The question is at which share of S replaced by Te the lattice parameter a of SnS (Pnma) comes to 11.92 Å, within 0.04 Å. It was answered by calculations with rev-vdW-DF2 using VASP. The settings available for the runs are limited to 0, 12.5, 62.5, 75 and 100 %.

At 12.5 %, the first calculation yielded 11.41 Å. As the value was too low and the direction of change was not yet known, a second run was made at 0 %. It gave 11.38 Å. The change moved away from the target. A run at 75 %, on the opposite side, gave 12.03 Å. A straight line through the last two runs reaches the target at about 62 %. The nearest available setting, 62.5 %, gave 11.92 Å. The target of 11.92 Å was thus met within the tolerance, and no further runs were made.

The runs described above are listed in the following table in the order in which they were performed.

```
share replaced (%),a (Å)
12.5,11.41
0,11.38
75,12.03
62.5,11.92
```